**Finding the biaxial strain in the (001) plane at which Ga2SbAs (Pmm2) reaches a target volume per atom**

We want to know at which biaxial strain in the (001) plane the volume per atom of Ga2SbAs (Pmm2) comes to 26.676 Å³, allowing 0.030 Å³ either way. MACE-MPA-0 calculations in MACE 0.3.16 will tell us. The settings you can choose from are -1, 0, +1 and +2 %, and nothing in between can be run.

Our first run is at -1 %. The result is 26.430 Å³. So far the value is too low. Since stretching a crystal usually gives it more volume, the next run uses +1 %, which gives 26.889 Å³. The linear estimate from the last two runs is about +0.1 %. Of the available settings, 0 % is nearest. It gives 26.670 Å³. This lies within the tolerance of the target, so no further runs are needed.